This section determines the strain along [001] under uniaxial stress at which the band gap of HfTi3O8 (P2) reaches 2.748 eV, within 0.010 eV. The answer is obtained from PBEsol calculations in VASP. The available runs are restricted to the settings -2, -1, 0, +1 and +2 %.

Starting at -1 %, the calculation returns 2.791 eV. The result lies above the target. To establish the direction, a second calculation is carried out at -2 %, which yields 2.830 eV. Drawing a straight line through the two most recent results gives about +0.1 % for the target. The run at 0 %, the nearest available setting, gives 2.747 eV. This lies within the tolerance, and the search is complete after three runs.